Calculations with VASP at the AM05 level are employed to determine the biaxial strain in the (0001) plane at which the band gap of GaInP2 (P3m1) equals 0.68 eV within 0.01 eV. Structural relaxation preceded the calculations and was performed with r2SCAN. Calculations are available only at -1.5, -0.75, 0, +0.75 and +1.5 %, so the answer has to be drawn from these settings.

At +0.75 %, the initial calculation yields 0.58 eV.

The result falls short of the target, but one run alone does not reveal which way to move, so a further calculation at −0.75 % follows and gives 0.69 eV.

The result is therefore close enough to the target, and the search concluded after two runs.

Between the calculated settings, exactly 0.68 eV would correspond to roughly −0.614 %.